Finding the biaxial strain in the (001) plane that gives ReO3 (ReO3 type) the wanted product of resistivity and mean free path

For ReO3 (ReO3 type) I looked for the biaxial strain in the (001) plane that gives a product of resistivity and mean free path of 12.700 ×10⁻¹⁶ Ω m², accepting a deviation of up to 0.040 ×10⁻¹⁶ Ω m². The calculations were done with PBEsol in the unnamed plane-wave code. Runs are available only at -2.4, -1.2, 0, +1.2 and +2.4 %.

The first run, at -2.4 %, gives 12.560 ×10⁻¹⁶ Ω m².
I began at one end of the available settings. The value was too low, so the only settings left to try were on one side, and I continued with 0 %. It gave 13.033 ×10⁻¹⁶ Ω m².
From the last two runs, a linear estimate points to about -1.7 %, so I chose -1.2 % as the nearest available setting. It gives 12.724 ×10⁻¹⁶ Ω m².
The result is within tolerance of the target, so no further runs are needed. Total: three runs.

The complete run log, in order of execution, is as follows.

| strain (%) | resistivity × mean free path (×10⁻¹⁶ Ω m²) |
|---|---|
| -2.4 | 12.560 |
| 0 | 13.033 |
| -1.2 | 12.724 |